At which biaxial strain in the (0001) plane does the in-plane stress of CsLi3S2 (P-3m1) reach 0.26 GPa, within 0.02 GPa? Calculations with r2SCAN in VASP answer this. The choice of setting is restricted to -2, -1, +1 and +2 %.

A first run at -1 % yields -0.15 GPa. The current value is too low. It is known that more stretching needs more tensile stress, so the search moves to +1 % and obtains 0.21 GPa. Right direction, too short a step. The next run, further on at +2 %, gives 0.27 GPa. The target 0.26 GPa is met within the tolerance, which ends the search after three runs.